A crystal with a prescribed band gap from among films that contain nitrogen

The question here is which of 11 films that contain nitrogen has a band gap of 3.384 eV, to within 0.100 eV. I calculated the band gap of the candidates one after another with HSE06, using the unnamed plane-wave code. The following table gives the previously calculated mean nearest-neighbour distance for each candidate.

```
candidate,crystal structure,film,mean nearest-neighbour distance (Å)
ZnAlNO(100),Pca2_1,8.2 Å,1.8119
MgCN2(11-20),P6_3/mmc,8.1 Å,1.4420
Ca2PN3(001),Cmce,5.6 Å,1.8550
CdGeN2(010),Pna2_1,13.7 Å,1.9246
Ba2ZnAsN(010),P2_1/m,8.3 Å,2.2429
CdCN2(11-20),R-3m,12.3 Å,1.4927
La2SeNF(010),C2/m,8.1 Å,2.3988
Zn2GaNO2(100),Cmc2_1,9.6 Å,1.9109
Sr2NF(001),Fd-3m,13.2 Å,2.5578
ZnCN2(110),I-42d,15.5 Å,1.4015
Mg3N2(10-10),P6_3/mmc,12.0 Å,2.0443
```

Within films that contain nitrogen, earlier calculations show that the band gap mostly moves against the mean nearest-neighbour distance, such that a larger mean nearest-neighbour distance means a smaller band gap. The search followed this trend.

The first candidate was MgCN2(11-20), for which I obtained a band gap of 4.283 eV.

The result lies above the target, which calls for a larger mean nearest-neighbour distance. I took Ca2PN3(001), at 1.8550 Å, and its calculation gave 3.142 eV.

A linear estimate from the last two results places the target near a mean nearest-neighbour distance of 1.7674 Å. The nearest remaining candidate is ZnAlNO(100), with 1.8119 Å, which gave 3.074 eV.

With ZnAlNO(100), the value went the wrong way, despite the rule of thumb. I conclude that the mean nearest-neighbour distance is not all that counts, and I continued with the remaining candidates. With the result too low, I selected CdCN2(11-20), which has a smaller mean nearest-neighbour distance of 1.4927 Å. It yielded 3.327 eV.

With this result inside the tolerance, I identified this crystal as the one sought.